## Data for AlAg (Cmmm): lattice parameter c against pressure

At which pressure does the lattice parameter c of AlAg (Cmmm) reach 4.598 Å, within 0.008 Å? This is determined by calculations with PBE in Quantum ESPRESSO 7.5. No settings other than 0, 2.5, 5 and 10 GPa were considered in the calculations.

First, a run at 0 GPa is performed, giving 4.657 Å. The next run used 2.5 GPa, which gave 4.616 Å. This setting was chosen on the side indicated by physics, since pressure usually shortens the lattice parameters and the preceding value was too high. The last step was in the right direction but insufficient, so the search is continued at 5 GPa, where 4.578 Å is obtained. The closest result, 4.616 Å, was obtained with 2.5 GPa, but it lies outside the tolerance, as does the result for the other neighbouring setting. Of the two settings, 2.5 GPa and 5 GPa, neither reaches 4.598 Å, which lies between their results. Linear interpolation gives about 3.7 GPa.

For reference, all runs are collected below in the order in which they were performed.

| pressure (GPa) | c (Å) |
|---|---|
| 0 | 4.657 |
| 2.5 | 4.616 |
| 5 | 4.578 |